The goal: among 13 crystals that contain cadmium, find a band gap of 1.971 eV. Within 0.080 eV is fine. The band gap comes from LDA, run in GPAW, candidate by candidate.

For each candidate we already know the mean atomic mass. Here it is:

| candidate | mean atomic mass (u) |
|---|---|
| CdSnO2 (I4mm) | 66 |
| Zn5CdTe3S3 (P3m1) | 77 |
| Y2CdSe4 (spinel) | 87 |
| Cs2CdPbBr6 (Pmm2) | 106 |
| CdPt (P4/mmm) | 154 |
| Cd2SnS3 (P-3m1) | 73 |
| Cd4TeSeS2 (P3m1) | 90 |
| ZnBe2CdO4 (Pm) | 32 |
| MgCdS2 (I-42d) | 50 |
| Mg5CdO6 (Cm) | 27 |
| Sc2CdS4 (spinel) | 47 |
| ZnCdTe2 (P3m1) | 108 |
| BeCdTeSe (P3m1) | 82 |

For crystals that contain cadmium, a higher mean atomic mass mostly goes with a smaller band gap. That is what earlier results show. So it guides our choice. For CdSnO2, the band gap is 0.760 eV. That's our starting point. The value is too low, so we move to a lower mean atomic mass. We take Mg5CdO6 (27 u) and get 1.949 eV. So this is the crystal we were looking for.